Finding the strain along [001] under uniaxial stress that gives La2LuAlO6 (Pm) the wanted volume per atom

Goal: find the strain along [001] under uniaxial stress at which the volume per atom of La2LuAlO6 (Pm) reaches 16.813 Å³, within 0.008 Å³. Calculations with PET-OMat-S in UPET answer this. Runs are possible only at -1, 0, +1 and +2 %.

The first run, at 0 %, gives 16.774 Å³. Stretching a crystal usually gives it more volume. With the current value too low, that points to +2 %, which gives 16.869 Å³. Drawing a straight line through the last two results puts the target near +0.8 %. Next run at +1 %, the nearest available, gives 16.815 Å³. Close enough to 16.813 Å³, and the search stops here.